**Finding the biaxial strain in the (001) plane that gives GeSnO2 (P4/nmm) the wanted band gap**

Question: at which biaxial strain in the (001) plane does GeSnO2 (P4/nmm) reach a band gap of 1.21 eV, to within 0.02 eV? The answer comes from r2SCAN+rVV10 calculations run in VASP 6.6.1. We only have calculations at 0, +1.5, +3 and +4.5 %, so those are the settings to choose from.

The first run, at 0 %, gives 0.86 eV. At the end of the range, the first run gave a value that is too low. That leaves settings on one side only. Next is +1.5 %, which gives 1.08 eV. Going by a straight line through the last two runs, the target should be at about +2.4 %. Running at the nearest setting, +3 %, gives 1.21 eV. It is within the tolerance, so the search is done after three runs.